# Finding the biaxial strain in the (0001) plane that gives Nb2BiSbS4 (P-3m1) a set in-plane stress

The task was to find the biaxial strain in the (0001) plane that brought the in-plane stress of Nb2BiSbS4 (P-3m1) to 1.017 GPa, within 0.200 GPa. Calculations were done with PET-OMat-S in UPET. The search was limited to the settings for which runs were possible, namely -1, -0.5, +0.5 and +1 %.

We started at +1 %, which gave 1.994 GPa. The value was too high. Since more stretching needs more tensile stress, the next run used +0.5 %, which gave 1.019 GPa. This met the target of 1.017 GPa within the tolerance after two runs in total.